## Picking one of the crystals of space group R-3m to match a minimum direct gap

Question: which of 8 crystals of space group R-3m has a minimum direct gap of 3.2 eV, within 0.1 eV? Minimum direct gap was calculated one candidate at a time with rev-vdW-DF2 in CP2K.

Known volumes per atom from earlier calculations, per candidate:

```
candidate,volume per atom (Å³)
Pb5Te2Se3,32.7
Rb4HgP2,40.0
SrHfN2,14.3
TlBiS2,27.7
CdCl2,25.4
YTlS2,25.9
ScTlSe2,26.1
Bi2Se3,29.7
```

Earlier results for crystals of space group R-3m show that those with a larger volume per atom mostly have a smaller minimum direct gap. That guides the choice here.

The calculated minimum direct gap of YTlS2, the first candidate, is 2.5 eV. Below target, so the next candidate has a smaller volume per atom: CdCl2 at 25.4 Å³. It gives 3.2 eV. That is close enough to 3.2 eV to be within the tolerance, so this crystal is the one sought.